Reaching a target band gap in MgSn3O4 (single layer) by adjusting the biaxial strain in its plane

The question here is at which biaxial strain in its plane the band gap of MgSn3O4 (single layer) reaches 3.515 eV, within 0.004 eV. We answer it with HSE06 calculations in VASP 6.6.1. All calculations start from crystal structures relaxed with PBEsol. The available settings are limited to -0.75, 0, +0.75 and +1.5 %.

At 0 %, the first calculation yields 3.505 eV. Too low so far. To see which way the value moves, we make a second run at +0.75 %, which gives 3.471 eV. The last step went the wrong way, so we try -0.75 %, on the other side. It gives 3.524 eV. The target of 3.515 eV sits between the results for -0.75 % and 0 %, two neighbouring settings, but neither comes within the tolerance. The search therefore ends with no setting found. The closer result belongs to -0.75 % at 3.524 eV, and a straight line between the two gives about -0.39 % as the point where the target would be met.